Aim of this series: pick out, from 13 crystals of space group R3m, a crystal with a shear modulus of 13 GPa within 2 GPa, calculating one candidate at a time with SevenNet-l3i5 in SevenNet 0.13.0. For each candidate the volume per atom had been calculated before. The table gives these values.

| candidate | volume per atom (Å³) |
|---|---|
| CoCu2Pt | 12.73 |
| MgZnSe2 | 25.36 |
| Zn5Hg2SeS6 | 22.49 |
| ZrSnSe3 | 30.84 |
| Cu2AgPt | 14.53 |
| In5SbAs3P | 30.39 |
| Al3Ga2Sb2P3 | 24.08 |
| TiWN | 11.95 |
| GaB3Sb2P2 | 16.78 |
| TaNbCo9Mo | 11.92 |
| InNiAg2Au | 17.68 |
| Mg5Te4S | 32.02 |
| AlWMo3S8 | 18.17 |

Among crystals of space group R3m, a larger volume per atom had mostly gone with a lower shear modulus in earlier results. The search was steered by this.

Started with In5SbAs3P, which gave 20 GPa. Too high, so a crystal with a larger volume per atom was taken next: Mg5Te4S (volume per atom 32.02 Å³). It gave 13 GPa. Its result lay within the tolerance, so this was the crystal looked for. The search ended after two runs.